We want to know at what pressure the minimum direct gap of Y2GaInO6 (P-6m2) comes to 2.90 eV, give or take 0.03 eV. To find out, we run PBE in VASP. The available settings are 0, 4, 8, 12 and 16 GPa. Nothing in between can be computed.

Starting at 8 GPa, we obtain 2.77 eV.
Since the value is too low and one run gives no direction, we try 16 GPa next, which gives 3.02 eV.
Fitting a straight line to the last two points gives about 12.2 GPa. The closest setting we can use is 12 GPa, with a result of 2.90 eV.
With 2.90 eV at 12 GPa, we are within tolerance, so the search ends here after three runs.